The task is to find the share of P replaced by As at which the volume per atom of AlIn4SbP4 (I-4) reaches 26.40 Å³, within 0.10 Å³. PBEsol calculations in VASP 6.6.1 provide the answer. We can run calculations only at 0, 25, 50, 75 and 100 %.

Starting at 50 %, the result is 26.92 Å³.

With the value too high and only one run done, we test 25 % to find the direction. It returns 26.34 Å³.

That meets the target of 26.40 Å³ within the tolerance, and the search stops.